At which biaxial strain in the (11-20) plane does the density of VMo2N3 (P-6m2) reach 8.33 g/cm³, within 0.01 g/cm³? Calculations with PBEsol in VASP 6.6.1 are used to find out. For this, the options are 0, +0.8, +1.6 and +2.4 %, with nothing outside that list.

Run one is at 0 % and comes out at 8.42 g/cm³. The current value is too high. It is known that stretching a crystal usually lowers its density, so +0.8 % is the sensible next setting. It gives 8.34 g/cm³. Close enough to 8.33 g/cm³, so no further runs are needed.